At which thickness of a film with (10-10) faces does the band gap of CdSe (wurtzite) come to 1.9 eV, within 0.1 eV? Calculations with PBEsol in GPAW with local orbitals are used to answer this. Calculations are available only at the following settings: 3.7, 7.4, 11.2 and 14.9 Å.

The first setting tried is 11.2 Å, and the value there is 1.2 eV. The value is too low. As a single run gives no direction, a second is made at 7.4 Å, giving 1.4 eV. The step was in the right direction but fell short. A run further on, at 3.7 Å, yields 1.9 eV. That is close enough to 1.9 eV, and no further runs are made. In total three runs were needed.